At which share of Fe replaced by Pt does the density of states near the Fermi level of FeNi (P4/mmm) reach 0.93 states/eV per atom, within 0.03 states/eV per atom? This is answered with PBEsol calculations in the unnamed plane-wave code. The calculations are limited to 0, 25, 50, 75 and 100 %, and no other settings are possible.

Starting at 0 %, the value comes out as 0.80 states/eV per atom. Next run: 25 %, which gives 0.84 states/eV per atom. It was chosen because the first run used a setting at one end of the range and gave too low a value, so all remaining candidates lie on one side.

The linear estimate from the last two runs is about 81 %. The nearest setting that can be used is 75 %. It gives 1.16 states/eV per atom. A linear estimate through the two latest runs points to about 39 %. Taking the nearest setting, 50 %, we obtain 0.91 states/eV per atom. Since this lies within the tolerance, the setting is accepted and the search ends.